Finding the biaxial strain in the (0001) plane that gives NiS (NiAs type) a target minimum optical phonon frequency

Question: at which biaxial strain in the (0001) plane does the minimum optical phonon frequency of NiS (NiAs type) come to 57.20 cm⁻¹, within 4.00 cm⁻¹? I answer it with LDA calculations in SIESTA 5.4.2. I can only run the calculation at -2.4, -1.2, 0, +1.2 and +2.4 %.

First run, at 0 %: 101.81 cm⁻¹.

Too high. One run does not show which way to go, so I try +2.4 %. It gives 57.64 cm⁻¹. That is within the tolerance, so I stop here.